Using VASP and PBEsol, the effective hole mass of 10 crystals of space group R-3m is calculated one candidate at a time until a value of 0.53 mₑ within 0.04 mₑ is found.

The table below lists the band gap of each candidate, taken from earlier calculations.

| candidate | band gap (eV) |
|---|---|
| CaP2C | 0.7 |
| KYSe2 | 1.8 |
| NaTlO2 | 0.6 |
| Sc4InN5 | 0.4 |
| Ca2AsBr | 1.3 |
| BaCaF4 | 6.4 |
| Sr10As5Br4Cl | 1.3 |
| Si4Ge | 0.4 |
| Ca2SbI | 1.0 |
| Li6BiSb | 0.5 |

The choice is guided by earlier results for crystals of space group R-3m, in which a larger band gap mostly came with a larger effective hole mass. The search starts with CaP2C, which gives 0.21 mₑ. With the result too low, Ca2AsBr is calculated next, as its band gap of 1.3 eV is larger. The value obtained is 0.54 mₑ. The crystal sought is thereby found, and no further candidates are examined.